# A target elastic constant C11 among crystals that contain indium

Using PBE in VASP, candidates from 13 crystals that contain indium are calculated one after the other until one has an elastic constant C11 within 10 GPa of 247 GPa.

Mean nearest-neighbour distances for each candidate, from earlier calculations:

```
candidate       structure  mean nearest-neighbour distance (Å)
In4Sb3As            P-43m                                 2.78
Sc4InN5              I4/m                                 2.21
Al2GaInO6              R3                                 1.94
YScInN3             P-3m1                                 2.34
AlInHg       half-Heusler                                 2.91
ScAl2InN4            R-3m                                 2.14
Al3In2As3P2           R3m                                 2.48
LiIn2Ru           Heusler                                 2.82
InN             rock salt                                 2.35
GaIn3Sb4            P-43m                                 2.78
GaIn3Br3            Pm-3m                                 3.02
InBPN                P3m1                                 1.83
AlGa2InO6           P-3m1                                 1.98
```

Guiding the choice: in earlier results for crystals that contain indium, those with a larger mean nearest-neighbour distance mostly had a lower elastic constant C11.

A first calculation on Al3In2As3P2 returns 117 GPa. Below target, so the next pick is AlGa2InO6, whose mean nearest-neighbour distance, 1.98 Å, is smaller. Result: 273 GPa. A linear estimate from the last two results places the target near a mean nearest-neighbour distance of 2.06 Å. The closest remaining candidate is ScAl2InN4 (2.14 Å), which gives 415 GPa. Moving on, since the result for ScAl2InN4 went away from the target and does not fit the tendency. The mean nearest-neighbour distance does not settle everything. With the value too high, InN comes next for its larger mean nearest-neighbour distance of 2.35 Å, and it gives 252 GPa. This is the crystal we were looking for, so the search stops here.